This search looks among 8 films that contain aluminium for one whose ionisation energy equals 6.8 eV, within 0.1 eV. Candidates are calculated one after the other with PBE in ABINIT. Before these calculations, the structures had been relaxed with a different method, PBEsol.

The table below lists the band gap of each candidate, taken from earlier calculations.

```
candidate       crystal structure                    film  band gap (eV)
AlN(110)              zinc blende                  18.6 Å           2.81
Al3InO6(0001)                   –  9 Å, In at the surface           2.11
AlGa2P3(11-20)               P3m1                   7.7 Å           1.26
Al2O3(0001)                  R-3c                   4.3 Å           3.38
Sc5AlN6(10-10)               P31m                   5.4 Å           0.93
Al2Si2O7(001)                C2/c                  13.2 Å           4.81
AlH3(010)                    Pnnm                  11.0 Å           2.91
AlP(110)              zinc blende                   9.7 Å           0.99
```

Previous results for films that contain aluminium point to a common trend, in which candidates with a larger band gap mostly have a higher ionisation energy. This trend is used to pick the next candidate. The first crystal to be calculated is Sc5AlN6(10-10), and the result is 3.0 eV. The result is below the target. The search therefore moves to a crystal with a larger band gap, Al2O3(0001) (3.38 eV), which gives 5.5 eV. From the last two points, a straight line predicts a band gap of roughly 4.65 eV. The nearest remaining crystal is Al2Si2O7(001), with 4.81 eV. It yields 6.9 eV. This value matches 6.8 eV within the tolerance, so this crystal is the one that was looked for.